Goal: find among 11 point defects in crystals that contain nitrogen a crystal whose defect formation energy is 8.086 eV, within 0.300 eV. Each candidate was calculated separately with MACE-MPA-0 in MACE 0.3.16.

Earlier calculations had given the outward shift of the neighbours for every candidate, as shown in the following table.

```
candidate,crystal structure,defect,mean outward shift of neighbours (Å)
Sc7AlN8,Cmmm,"Sc vacancy (site 2 of 3), cell of 31 atoms",0.123
GaN,rock salt,"N vacancy, cell of 31 atoms",0.012
HfWN2,P-6m2,"W vacancy, cell of 35 atoms",0.117
ScAl3N4,Pmm2,"Sc vacancy, cell of 31 atoms",0.224
Y2ScAlN4,P2/m,"Al-on-Y antisite (site 2 of 2), cell of 32 atoms",-0.148
Li16Nb2N8O,R-3,"Li vacancy (next to 5 Li, 3 N and 1 O), cell of 26 atoms",-0.117
MnFe7N2,P4/mmm,"Mn vacancy, cell of 39 atoms",0.067
Y8C3N,R-3m,"N-on-C antisite, cell of 24 atoms",-0.016
Zr6CN3,R3,"N vacancy (site 2 of 3), cell of 29 atoms",0.065
MgSiN2,Pna2_1,"Si vacancy, cell of 31 atoms",0.148
YSc2In2N5,Cm,"N vacancy (next to 3 In and 3 Sc), cell of 29 atoms",0.044
```

Earlier results for point defects in crystals that contain nitrogen showed that those with a larger outward shift of the neighbours mostly have a higher defect formation energy. This guided the choice of candidates. First calculated was the Mn vacancy in MnFe7N2, with a defect formation energy of 1.249 eV. Since the result was too low, we chose the Sc vacancy in ScAl3N4, with a larger outward shift of the neighbours (0.224 Å). Its result was 8.134 eV. This was the crystal we were looking for, so the search ended after two runs.